## Finding the biaxial strain in the (0001) plane at which B6P (R-3m) reaches a wanted density

Using GPAW 26.7.0 with PBEsol, we search for the biaxial strain in the (0001) plane at which the density of B6P (R-3m) equals 2.58 g/cm³, allowing 0.01 g/cm³. Runs can be performed at -1.2, 0, +1.2 and +2.4 %, but not at any intermediate setting.

Our first run is at -1.2 % and gives 2.68 g/cm³.

Given that stretching a crystal usually lowers its density, we step from a result that is too high to 0 %. There we find 2.63 g/cm³.

A straight line through the last two runs reaches the target at about +1.2 %. The nearest available setting, +1.2 %, gives 2.58 g/cm³.

This lies within the tolerance, which completes the search.